# On the pressure required for a chosen band gap in Si2CO6 (C2)

At which pressure does the band gap of Si2CO6 (C2) come to 8.74 eV, within 0.02 eV? This question is addressed by HSE06@PBE calculations performed with GPAW 26.7.0. Prior to these calculations, all structures were relaxed using LDA. The settings considered here are limited to 0, 2, 4, 6 and 8 GPa.

At 0 GPa, the first run returns 8.45 eV.

Because the first run, performed at the limiting setting, fell short of the target, the search is confined to one side, and 2 GPa is evaluated next, yielding 8.57 eV.

A linear estimate from the two latest runs gives approximately 4.8 GPa. Running at the nearest available setting, 4 GPa, yields 8.68 eV.

From a linear estimate through the last two points, the target should lie at roughly 5.1 GPa. At 6 GPa, the closest available setting, we obtain 8.78 eV.

The target of 8.74 eV lies between the results for the adjacent settings 4 GPa and 6 GPa, yet neither falls within the tolerance. The closer of the two is 6 GPa, at 8.78 eV, and linear interpolation places the target at approximately 5.2 GPa.

For reference, the complete set of runs is given below in order of execution.

| pressure (GPa) | band gap (eV) |
|---|---|
| 0 | 8.45 |
| 2 | 8.57 |
| 4 | 8.68 |
| 6 | 8.78 |